We seek the strain along a shortest lattice vector under uniaxial stress at which Bi3SbTe6 (single layer) has a film height of 7.48 Å, to within 0.01 Å. The film height is calculated with PBE using GPAW. Consider only -2.4, -1.2, 0, +1.2 and +2.4 %, since runs at any other setting are not possible here.

Start with -2.4 %. The result is 7.62 Å. The first value is too high, and it was obtained at an end of the range. Only one direction is left. Setting -1.2 % gives 7.58 Å. The value moved toward the target but did not reach it, so we continue to 0 %. The result is 7.55 Å. The line through the two most recent results meets the target at roughly +2.8 %. Rounded to an available setting, this is +2.4 %, giving 7.48 Å. The result is within the tolerance of the target value, so no further run is needed. The search took four runs.